### Identifying a crystal with the required ionisation energy from among films that contain oxygen

This memo sets out a search among 12 films that contain oxygen for an ionisation energy of 6.010 eV within 0.200 eV, calculating one candidate at a time with PBEsol in CP2K. Previous calculations provide the mean nearest-neighbour distance for each candidate, as follows.

| candidate | crystal structure | film | mean nearest-neighbour distance (Å) |
|---|---|---|---|
| ZrTiO4(001) | P2_1 | 10.2 Å | 1.93 |
| ZnCdO2(010) | Pmc2_1 | 12.0 Å | 2.01 |
| Bi2TeO2(101) | – | 8 Å, Bi at the surface | 2.40 |
| HfSiO4(010) | Cmmm | 13.0 Å | 1.85 |
| HfSnO4(010) | P2_1/m | 3.5 Å | 1.99 |
| Sr2TiO4(100) | I4/mmm | 5.8 Å | 2.09 |
| LaTaO4(010) | P2/c | 17.0 Å | 1.98 |
| ZnO(110) | P4_2/mnm | 13.7 Å | 1.92 |
| VAlO4(100) | I-4m2 | 7.4 Å | 1.76 |
| HfO2(001) | I4_1/amd | 7.8 Å | 2.04 |
| YAsO4(110) | I4_1/amd | 7.5 Å | 1.82 |
| Ta2O5(010) | Cmmm | 19.7 Å | 1.92 |

Among films that contain oxygen, a larger mean nearest-neighbour distance has generally gone with a lower ionisation energy in earlier results, and the search is steered accordingly.

We began with YAsO4(110), which gives 7.615 eV. Being too high, this points towards a larger mean nearest-neighbour distance. The candidate HfSnO4(010), with a mean nearest-neighbour distance of 1.99 Å, gives 7.995 eV. Contrary to the rule of thumb, HfSnO4(010) took the value further from the target, which shows that more than the mean nearest-neighbour distance is involved. Being too high, this points towards a larger mean nearest-neighbour distance. The candidate Sr2TiO4(100), with a mean nearest-neighbour distance of 2.09 Å, gives 3.846 eV. The last two results, joined by a straight line, point to a mean nearest-neighbour distance of about 2.04 Å. HfO2(001), with 2.04 Å, is the closest remaining candidate and gives 6.028 eV. This crystal fits the target, and the search stops here.